Which of these 9 crystals of space group I4/mmm that contain tin reaches a maximum zone-centre phonon frequency without LO shift of 126 cm⁻¹ (within 6 cm⁻¹)? We check one candidate after another with PET-OMAD-S calculations in UPET. We already have the mean atomic mass for each candidate, so we list it here:

| candidate | mean atomic mass (u) |
|---|---|
| CuAgSn | 96.7 |
| Au2Sn | 170.9 |
| In2CuSn2 | 106.1 |
| LaScSn | 100.9 |
| Cs2Mg5Sn3 | 74.3 |
| In2AgSn2 | 115.0 |
| Cd2SnS3 | 73.3 |
| In2AuSn2 | 132.8 |
| Cd2SnSe3 | 96.7 |

In earlier results for crystals of space group I4/mmm that contain tin, the crystals with a lower maximum zone-centre phonon frequency without LO shift were mostly the ones with a higher mean atomic mass, so we use the mean atomic mass to guide the search. The first candidate is In2AgSn2, and its maximum zone-centre phonon frequency without LO shift comes out as 113 cm⁻¹. Since that falls short, we go for a lower mean atomic mass. In2CuSn2, with a mean atomic mass of 106.1 u, gives 121 cm⁻¹. So this crystal matches within the tolerance, and the search stops here.